Target: a volume per atom of 13.6 Å³ for TaNbRh6 (P4/mmm), within 0.1 Å³. The setting varied is biaxial strain in the (001) plane, and the volume per atom is calculated with PBEsol using GPAW. Runs are available only at -4.5, -3, -1.5 and 0 %.

A first calculation at 0 % returns 14.3 Å³.

The value so far is too high. Since stretching a crystal usually gives it more volume, the next run moves to -1.5 %, which gives 14.1 Å³.

On a linear estimate the target lies at about -5.2 %. Running at the nearest available setting, -4.5 %, yields 13.6 Å³.

That is within tolerance of the target, so the search stops here.